At which pressure does the density of SiGe3 (P-4m2) reach 4.93 g/cm³, within 0.02 g/cm³? We answer this with PET-OMat-S calculations in UPET. Runs can be performed at 0, 2, 4, 6 and 8 GPa, but not at any intermediate setting.

We start at 0 GPa, which gives 4.47 g/cm³. Because pressure raises the density, a value that is too low points toward 4 GPa. That run gives 4.72 g/cm³. By a linear estimate the target lies near 7.4 GPa. The nearest setting we can use is 8 GPa, which gives 4.93 g/cm³. The result falls within the tolerance, and no further runs are needed.